Which biaxial strain in the (001) plane gives Sb2S3 (Pnma) a volume per atom of 25.1 Å³? The tolerance is 0.1 Å³. Runs with r2SCAN+D3(BJ) in the unnamed code settle this. Each run must use one of the settings 0, +1.5, +3 and +4.5 %.

The search starts at 0 %. The value there is 24.6 Å³.

The result up to now is too low. The relevant fact is that stretching a crystal usually gives it more volume. This points toward +1.5 %. At +1.5 % the value is 25.1 Å³.

This lies within the tolerance, and the search ends.